**Selection from elemental crystals on the basis of transverse speed of sound**

For a set of 8 elemental crystals, a candidate with a transverse speed of sound of 1.91 km/s, within 0.10 km/s, was sought. The calculations were performed with VASP and SCAN, one candidate at a time. For each candidate, the mean nearest-neighbour distance obtained in earlier calculations is summarized in the table below.

<table>
<tr><th>candidate</th><th>structure</th><th>mean nearest-neighbour distance (Å)</th></tr>
<tr><td>Sn</td><td>diamond</td><td>2.84</td></tr>
<tr><td>Fe</td><td>fcc</td><td>2.41</td></tr>
<tr><td>Ni</td><td>fcc</td><td>2.44</td></tr>
<tr><td>Ir</td><td>fcc</td><td>2.68</td></tr>
<tr><td>Zr</td><td>fcc</td><td>3.20</td></tr>
<tr><td>Fe</td><td>bcc</td><td>2.46</td></tr>
<tr><td>Mo</td><td>bcc</td><td>2.73</td></tr>
<tr><td>Si</td><td>P6_3/mmc</td><td>2.35</td></tr>
</table>

The choice of the next candidate was based on earlier results for elemental crystals, according to which a larger mean nearest-neighbour distance is mostly accompanied by a lower transverse speed of sound.

The calculation for Fe (bcc), chosen as the first candidate, yielded 1.72 km/s. The value being below the target, the next candidate was Fe (fcc), which has a smaller mean nearest-neighbour distance (2.41 Å). It gave 4.72 km/s. Since the value exceeded the target, Ni, with a larger mean nearest-neighbour distance of 2.44 Å, was calculated next, yielding 3.61 km/s. The search did not yield the wanted crystal. According to the rule followed and the results collected, its mean nearest-neighbour distance should lie between 2.44 Å and 2.46 Å. No candidate that remains untried has a mean nearest-neighbour distance in this interval. The closest result was obtained for Fe (bcc), for which 1.72 km/s was computed.